# The mean nearest-neighbour distance of AlN (wurtzite) as a function of biaxial strain in the (10-10) plane

The aim was to find the biaxial strain in the (10-10) plane at which the mean nearest-neighbour distance of AlN (wurtzite) came to 1.913 Å, within 0.001 Å. The runs used PBE in GPAW. Only a fixed set of settings was available for the simulations: 0, +1, +2 and +3 %.

At 0 %, the starting point, the result was 1.906 Å.

The value so far was too low. Since stretching a crystal usually moves its atoms apart, the next run used +2 %, which gave 1.914 Å.

The value was within the tolerance of the target, which ended the search after two runs.

Between the runs, the precise target of 1.913 Å corresponded to roughly +1.75 %.